### A crystal with the chosen lattice parameter a among crystals of space group P-4m2 that contain sulfur

This entry searches 8 crystals of space group P-4m2 that contain sulfur for one with a lattice parameter a of 3.88 Å, allowing 0.03 Å. I calculate candidates in turn with SCAN, using VASP.

The following table gives the known mean atomic mass for every candidate.

```
candidate  mean atomic mass (u)
MgZnS2                    38.45
Cd2SeS                    83.96
ZnBeS2                    34.63
Zn2SeS                    60.45
Be2SeS                    32.26
Cd2TeS                    96.12
Zn2TeS                    72.60
Hg2TeS                   140.21
```

Among crystals of space group P-4m2 that contain sulfur, the mean atomic mass and the lattice parameter a have mostly risen together in earlier results: where the mean atomic mass is higher, the lattice parameter a is usually larger. The search uses this as a guide.

1. Starting with ZnBeS2, the lattice parameter a is 3.60 Å.
2. Too low, so I pick Zn2SeS, whose mean atomic mass is higher at 60.45 u. Its result is 3.89 Å.

So this is the crystal that fits the target of 3.88 Å. The search ends after two runs.